A chosen effective electron mass sought among crystals that contain germanium

It was to be found which of 16 crystals that contain germanium reaches an effective electron mass of 0.640 mₑ, within 0.040 mₑ. For this, the candidates were calculated one at a time with PBEsol, using CP2K. The calculations were done on structures that had previously been relaxed with r2SCAN.

From earlier calculations, the following values of band gap are available for the candidates:

```
candidate          band gap (eV)
Hf2SiGeO8 (I-4)            4.521
Hf3GeO8 (Pmmm)             1.519
GeSn3O8 (Pmmm)             0.631
HfGeO4 (R-3m)              1.639
ZrHfGe2O8 (I-4)            4.030
HfSiGeSnO8 (Cmmm)          1.853
SiGeO4 (I4_1md)            2.964
Si2GeSnO8 (Imm2)           2.516
Si2GeO6 (C2)               4.757
GeS2O6 (P2_1/c)            3.225
Rb8SiGeO8 (P1)             2.388
TiGeO4 (P2_1/c)            1.392
Hf2SiGeO8 (Imm2)           2.455
Si2Ge3Sn (Cc)              0.297
HfSiGeSnO8 (Cmm2)          2.008
HfGe2SnO8 (I-4)            2.356
```

The candidates were chosen with the help of earlier results for crystals that contain germanium, in which a larger band gap mostly goes together with a larger effective electron mass.

The first candidate taken was HfGe2SnO8, and its effective electron mass came out as 0.276 mₑ.

Too low a result was obtained, and the next candidate, ZrHfGe2O8, was picked for its larger band gap of 4.030 eV. Its result is 0.850 mₑ.

From a straight line through the last two results, a band gap of about 3.418 eV would be needed. GeS2O6, with 3.225 eV, is the closest of those left and gave 0.663 mₑ.

With this value the target of 0.640 mₑ is reached within the tolerance, and this crystal was taken as the answer after three runs.